At which pressure does the lattice parameter c of SnS2 (P6_3mc) reach 11.1320 Å, within 0.0400 Å? I answer this with MACE-MPA-0+D3(BJ) calculations in MACE. I could only run the calculations at 0, 2, 4, 6 and 8 GPa.

At 4 GPa, the first result is 10.9176 Å.

So far the result is too low, and pressure usually shortens the lattice parameters. I therefore tried 2 GPa next and got 11.1504 Å.

It meets the target of 11.1320 Å within the tolerance, so I made no further runs.